Let's find a crystal among 11 films that contain tantalum whose density of states near the Fermi level is 0.321 states/eV per atom, within 0.020 states/eV per atom. We run the unnamed code with r2SCAN on one candidate at a time.

The table below lists the mean nearest-neighbour distance for each candidate, taken from earlier calculations.

```
candidate,crystal structure,film,mean nearest-neighbour distance (Å)
Ta2NbO6(10-10),P-3m1,9.4 Å,1.984
TiTaNb2C4(110),P4mm,8.8 Å,2.116
Ta6SiC5(100),–,"10 Å, Ta at the surface",2.162
Ta2AsP(100),Imm2,10.1 Å,2.495
TaMoO4(100),Cmmm,13.9 Å,1.968
Ta6Nb(11-20),R-3,12.3 Å,2.755
Ta8W(100),I4/mmm,4.9 Å,2.709
Ta3WMo2(101),P4/mmm,6.1 Å,2.647
TaW(010),P2/m,20.4 Å,2.731
HfTa2C3(001),Immm,4.8 Å,2.202
Zr2Ta3C5(110),–,"8 Å, Zr at the surface",2.060
```

We can use a trend from earlier results: among films that contain tantalum, the mean nearest-neighbour distance and the density of states near the Fermi level mostly rise together. So when the density of states near the Fermi level should be higher, we pick a candidate whose mean nearest-neighbour distance is larger.

1. The first candidate is HfTa2C3(001), which gives 0.572 states/eV per atom.
2. The result exceeds the target. The next choice, Ta2NbO6(10-10), has a smaller mean nearest-neighbour distance of 1.984 Å and gives 0.322 states/eV per atom.

That settles it: this is the crystal we were looking for, found after two runs.